We have 11 crystals of four elements, and we want the one whose formation energy comes to -2.120 eV/atom, give or take 0.100 eV/atom. Each candidate gets its own r2SCAN calculation in VASP 6.6.1.

We start from what earlier calculations tell us about the mean nearest-neighbour distance of each candidate:

\begin{tabular}{lrr}
\hline
candidate & structure & mean nearest-neighbour distance (Å) \\
\hline
Cs5Rb6NaO12 & Pmm2 & 2.167 \\
KLaTi2O6 & Pmm2 & 2.101 \\
La2Pt2SiGe & Pmm2 & 2.707 \\
SrCaNb2O6 & Imm2 & 2.117 \\
ZrHfNb2O8 & P2 & 2.002 \\
CsLaGe2O6 & P4/mmm & 2.100 \\
Mg4Cd4Te5Se3 & Pm & 2.686 \\
Mg2Cu2AsP & P-6m2 & 2.492 \\
Y3Sc2InN6 & P2/m & 2.329 \\
ScZnAlO4 & Imma & 1.957 \\
HfCoNiSi2 & P4/nmm & 2.356 \\
\hline
\end{tabular}

To choose the next candidate, we lean on earlier results for crystals of four elements, which show that those with a larger mean nearest-neighbour distance mostly have a higher formation energy. First up is Cs5Rb6NaO12, with a formation energy of -1.142 eV/atom. Too high. ZrHfNb2O8, whose mean nearest-neighbour distance is 2.002 Å, is smaller in mean nearest-neighbour distance and gives -3.246 eV/atom. From the last two results, a straight line says we need a mean nearest-neighbour distance of roughly 2.090 Å. Among the remaining crystals, CsLaGe2O6 is nearest with 2.100 Å. Its result is -2.177 eV/atom. That settles it: this is the crystal we were looking for, found after three runs.